Which of 12 crystals that contain magnesium has an effective electron mass of 1.60 mₑ, within 0.03 mₑ, is determined by calculating the effective electron mass of one candidate at a time with revPBE in GPAW 26.7.0. Geometries were taken from a prior relaxation with PBEsol.

The candidates and their minimum direct gap, known from earlier calculations, are as follows.

| candidate | minimum direct gap (eV) |
|---|---|
| Mg2Cd4Te5Se (Pmm2) | 1.3 |
| Mg3Te2Se (P-3m1) | 1.6 |
| MgZn2Se3 (P3m1) | 1.7 |
| LaMg2TaO6 (R-3) | 4.5 |
| Mg2ZrHfO6 (P4/mmm) | 1.2 |
| Mg2HgTe3 (I-4m2) | 1.2 |
| MgZn2CdS4 (P3m1) | 1.8 |
| MgZn2HgS4 (P3m1) | 1.2 |
| MgZn2S3 (I-4m2) | 2.7 |
| Mg3Hf2O7 (Cmc2_1) | 4.7 |
| Mg3Cd3Te5Se (Cm) | 1.3 |
| K2MgHfO4 (C2/m) | 4.0 |

Earlier results for crystals that contain magnesium show that those with a larger minimum direct gap mostly have a larger effective electron mass. This guides the choice of candidates. The first candidate is MgZn2CdS4, with a calculated effective electron mass of 0.19 mₑ. This is below the target, so a crystal with a larger minimum direct gap is taken next: LaMg2TaO6, with a minimum direct gap of 4.5 eV. It gives 1.60 mₑ. With this result the target of 1.60 mₑ is met within the tolerance, and the search among the crystals ends here.